## ZrNbCN (P4/mmm): adjusting pressure to reach a set mean nearest-neighbour distance

To find the pressure at which the mean nearest-neighbour distance of ZrNbCN (P4/mmm) comes to 2.2444 Å within 0.0020 Å, we ran PET-OMat-S calculations in UPET 0.3.1. Calculations could be set up at 0, 4, 8, 12 and 16 GPa and at no other settings.

We started at 0 GPa, which gave 2.2660 Å. Because pressure usually brings the atoms closer together and the last result was too high, the next setting followed directly: 8 GPa. Its run gave 2.2454 Å. With that, the target was met and the search was closed.